Among 17 crystals of two elements, one is sought whose Debye temperature lies within 20.00 K of 222.70 K. Each candidate is calculated in turn with r2SCAN in GPAW 26.7.0.

Known mean atomic mass of the candidates:

\begin{tabular}{lrr}
\hline
candidate & structure & mean atomic mass (u) \\
\hline
GeC & rock salt & 42.3 \\
HgTe & P3\_221 & 164.1 \\
AlRu & CsCl type & 64.0 \\
LaIn & CsCl type & 126.9 \\
Cu2Ge & antifluorite & 66.6 \\
CoH & rock salt & 30.0 \\
HgTe & P3\_121 & 164.1 \\
SiGe & P-3m1 & 50.4 \\
CuAu3 & Cu3Au type & 163.6 \\
WB2 & P6/mmm & 68.5 \\
NbAl & Cmmm & 59.9 \\
PbS & rock salt & 119.6 \\
SrGa2 & P6/mmm & 75.7 \\
NiO & rock salt & 37.3 \\
AlP & NiAs type & 29.0 \\
AlAg & WC type & 67.4 \\
ZnS & rock salt & 48.7 \\
\hline
\end{tabular}

Within crystals of two elements, the mean atomic mass and the Debye temperature have so far tended to move in opposite directions, those with a higher mean atomic mass mostly having a lower Debye temperature. This informs the selection. Candidate 1: GeC. Result: 651.00 K. The result exceeds the target. The next candidate therefore has a higher mean atomic mass: CuAu3 (163.6 u), which gives 179.13 K. Since the value lies below the target, LaIn is chosen for its lower mean atomic mass of 126.9 u. Its result is 191.13 K. The result falls short of the target. The next candidate therefore has a lower mean atomic mass: SrGa2 (75.7 u), which gives 301.40 K. Joining the two latest results by a straight line places the target near a mean atomic mass of 112.2 u. PbS, with 119.6 u, is the nearest remaining candidate and yields 231.15 K. That identifies the crystal in question, and the search stops here.